**Target density in crystals of space group P4/mmm that contain nitrogen**

This search looks for a density of 10.33 g/cm³, within 0.30 g/cm³, among 13 crystals of space group P4/mmm that contain nitrogen. Each candidate is calculated in turn, using r2SCAN in GPAW 26.7.0.

The mean atomic mass is already known for each candidate:

```
candidate,mean atomic mass (u)
TiNbCN,42
BaTaNO2,73
Al2AsN,36
ZrMoN2,54
ScInN2,47
TaPbNO2,87
MoSiN2,38
NbPbNO2,69
TaNbCN,75
ScGaN2,36
HfNb2N3,68
ScAlN2,25
YSc5N6,33
```

The choice follows a trend seen in earlier results for crystals of space group P4/mmm that contain nitrogen. When the mean atomic mass is higher, the density is mostly higher too.

We start with TaNbCN. It gives 11.41 g/cm³. The result is above the target. Next is HfNb2N3, whose mean atomic mass is lower, at 68 u. It gives 10.19 g/cm³. This crystal meets the target of 10.33 g/cm³. The search ends here.